We used Quantum ESPRESSO 7.5 with PBEsol to work out which thickness of a film with (11-20) faces gave InTlS2 (P6_3/mmc) an electron affinity of 3.97 eV, allowing 0.01 eV either way. Only the settings 3.8, 5.7, 7.7 and 9.6 Å are admissible for the calculations.

To begin with we ran at 3.8 Å, and the result was 3.71 eV. That first run, at the outermost setting, gave a value that was too low. Nothing lay past it, so we went the other way to 5.7 Å, and the result was 3.76 eV. The direction was right but the step was too short. The next run, further on at 7.7 Å, gave 3.97 eV. This result was close enough to the target of 3.97 eV, and the search ended after three runs.

All of the runs from above are collected in the table below, first to last.

| thickness (Å) | electron affinity (eV) |
|---|---|
| 3.8 | 3.71 |
| 5.7 | 3.76 |
| 7.7 | 3.97 |